### Dependence of the density of MoTeSe (P3m1) on biaxial strain in the (0001) plane, with a search for a set value

This section determines the biaxial strain in the (0001) plane at which the density of MoTeSe (P3m1) reaches 7.68 g/cm³, within 0.02 g/cm³. The answer is obtained from PET-OMat-S+D3(BJ) calculations in UPET. The available runs are restricted to the settings -1.5, -0.75, 0, +0.75 and +1.5 %.

A first calculation at −1.5 % gives 7.82 g/cm³.

The last value was too high. Because stretching a crystal usually lowers its density, the search continued at 0 %, where the value is 7.65 g/cm³.

The target lies between the results at −1.5 % and 0 %, so the next run is at −0.75 %, between the two. It gives 7.73 g/cm³.

No setting meets the tolerance. The target of 7.68 g/cm³ lies between the results for the neighbouring settings −0.75 % and 0 %, but neither is close enough. The nearer of the two is 0 %, with 7.65 g/cm³. Linear interpolation between the two results reaches the target at about −0.28 %.